For a set of 8 crystals of space group Fmmm, the task is to find one with a density of 14.4 g/cm³, within 0.3 g/cm³. Candidates are calculated one by one with PBE in Quantum ESPRESSO. The following table gives the known mean atomic mass of each candidate.

| candidate | mean atomic mass (u) |
|---|---|
| TaW2 | 182.88 |
| FeCoB | 41.86 |
| NbMo2 | 94.94 |
| W3Mo2 | 148.68 |
| TaNb4 | 110.51 |
| TaNb2 | 122.25 |
| TiW2 | 138.52 |
| Mn | 54.94 |

The choice was guided by earlier results for crystals of space group Fmmm, among which those with a higher mean atomic mass mostly also have a higher density. The first candidate is NbMo2, and its density comes out as 9.6 g/cm³. The result is below the target, so we choose a crystal with a higher mean atomic mass, namely W3Mo2 (148.68 u). It gives 15.5 g/cm³. A straight line through the last two results puts the target at a mean atomic mass of about 138.66 u. Of the remaining candidates, TiW2 comes nearest (138.52 u), and it gives 14.2 g/cm³. The result matches the target of 14.4 g/cm³ within the tolerance, so this crystal is the one sought.